**Finding the share of In replaced by Ga that sets the band gap of InSe (single layer)**

This search looks for the share of In replaced by Ga at which the band gap of InSe (single layer) comes to 3.30 eV, within 0.02 eV. Each run uses PBE0@PBE in GPAW. Relaxation of the structures was done earlier, with PBEsol. Only the values 0, 25, 62.5, 87.5 and 100 % can be sampled in the calculations.

The search begins at 87.5 %, which gives 3.52 eV. This is too high. One run does not show which way to go, so a second run is made at 100 %. It gives 3.65 eV. A linear estimate from the last two runs puts the target near 66 %. The closest setting is 62.5 %. It gives 3.31 eV. The result is within the tolerance, so the search stops. In total we made three runs.